My goal was a lattice parameter b of 15.110 Å for TaNb4N5 (Amm2), within 0.020 Å, by adjusting the share of N replaced by C. I did the calculations in SIESTA 5.4.2 at the PBE level. Of all the settings, only 0, 40, 60, 80 and 100 % are open to me for runs.

I started at 100 % and got 15.279 Å. The value from my first run was too high, and that run had used the last setting available in that direction. That left one side only, so I tried 80 % and got 15.213 Å.

Following a straight line through the last two results, I expected the target near 49 %. So I tried 40 %, the nearest setting, and got 15.005 Å. A linear estimate from the two latest runs gives about 60 %. The nearest available setting is 60 %, and there the result was 15.100 Å. That falls within the tolerance, so I did not need further runs. It took four runs in all.